The aim is to find the biaxial strain in the (100) plane at which TiSe2O6 (P2_1/c) has a volume per atom of 14.7 Å³, within 0.1 Å³. The volume per atom is calculated with PBE in Quantum ESPRESSO. The available settings are limited to -3, -1.5, 0, +1.5 and +3 %.

The first run, at 0 %, gives 15.1 Å³. Given that stretching a crystal usually gives it more volume and that the present value is too high, the next run uses -1.5 %. Its result is 14.7 Å³. This meets the target of 14.7 Å³ within the tolerance, and no further runs are needed.